Finding the share of Si replaced by Sn at which the density of Si2GeN4 (P2_1/m) is 4.991 g/cm³, within 0.090 g/cm³, took several PBEsol calculations in VASP 6.6.1, which I describe below. The settings open to us are 0, 25, 50, 75 and 100 %, and no other values can be run.

The first run, at 75 %, gave 5.489 g/cm³. It was too high, and without a second point I had no idea which way to go, so I ran 50 % as well, giving 5.029 g/cm³. Since this lies within the tolerance, the search was complete after two runs.